**Finding the strain along [0001] under uniaxial stress that gives SiC (P6_3mc) the wanted volume per atom**

This section looks for the strain along [0001] under uniaxial stress that brings the volume per atom of SiC (P6_3mc) to 10.09 Å³ within 0.01 Å³. Each run is a PBEsol calculation in Quantum ESPRESSO. You can pick from -3, -2, -1 and 0 %, and no other settings are possible for the runs.

We start at 0 % and get 10.33 Å³.
It helps to remember that stretching a crystal usually gives it more volume. Our value is too high, so −1 % is the next setting on the right side, and it gives 10.25 Å³.
From the last two runs, a linear estimate puts the target at roughly −3.0 %. We run at −3 %, as close as we can get, and obtain 10.09 Å³.
That is close enough to 10.09 Å³, and the search ends after three runs.